The task is to find the biaxial strain in the (001) plane that gives Si2Sn3 (Cm) a density of 4.943 g/cm³, to within 0.010 g/cm³. The density is calculated with PBEsol in VASP 6.6.1. The available runs are limited to -3, -2, -1 and 0 %.

The search starts at 0 %, where the value is 4.852 g/cm³. At this stage the value is too low. Because stretching a crystal usually lowers its density, the search moves to -1 %. The result is 4.915 g/cm³.

The value moved toward the target without reaching it. We therefore go on to -3 %, which yields 5.036 g/cm³. The runs at -3 % and -1 % lie on either side of the target. We therefore calculate at -2 %, obtaining 4.976 g/cm³. No available setting meets the target of 4.943 g/cm³. The two neighbouring settings -2 % and -1 % give results on either side of it. Both miss the tolerance. The nearest result is that of -1 %, which gives 4.915 g/cm³. Linear interpolation places the target at about -1.5 %.